Calculations (MACE-MPA-0, MACE) are used to find at which strain along [001] under uniaxial stress the mean nearest-neighbour distance of Ni3Cu3Sn2 (Pmm2) equals 2.593 Å, to within 0.001 Å. Calculations can be carried out at -1, -0.5, 0, +0.5 and +1 % and at no other settings.

Starting at 0 %, a value of 2.598 Å is found.

Result so far: too high. It is known that stretching a crystal usually moves its atoms apart. Accordingly, -1 % was run next and gave 2.588 Å.

By a straight line through the two latest results, the target lies at about -0.50 %. The run at -0.5 %, nearest to it, gives 2.593 Å.

The result lies within the tolerance of the target, so the search was ended after three runs.